**Screening of crystals of space group P4/mmm for a target maximum zone-centre phonon frequency without LO shift**

Target: a maximum zone-centre phonon frequency without LO shift of 666.7 cm⁻¹, within 20.0 cm⁻¹, among 13 crystals of space group P4/mmm. Each candidate is calculated in turn with LDA in CP2K 2026.2. For guidance, the already known mean atomic mass of every candidate is tabulated below.

| candidate | mean atomic mass (u) |
|---|---|
| RbZn4As3 | 71.47 |
| TiAl | 37.42 |
| ScAlN2 | 24.99 |
| TiVCN | 31.21 |
| Zn2Sn2TeSe3 | 91.59 |
| CdSnTeSe | 109.42 |
| Ge2Sn2TeSe3 | 93.40 |
| Al2SbAs | 62.66 |
| GaInSbN | 80.08 |
| In2TeSe | 109.05 |
| Zn2TeS | 72.60 |
| YInP2 | 66.42 |
| YScN2 | 40.47 |

The choice was guided by earlier results for crystals of space group P4/mmm: where the mean atomic mass is higher, the maximum zone-centre phonon frequency without LO shift is mostly lower.

In2TeSe is calculated first. Its maximum zone-centre phonon frequency without LO shift comes out as 105.6 cm⁻¹.

Since the last value falls short of the target, a candidate with a lower mean atomic mass is chosen. ScAlN2 (24.99 u) gives 654.3 cm⁻¹.

The target of 666.7 cm⁻¹ is met by this crystal. The search is complete after two runs.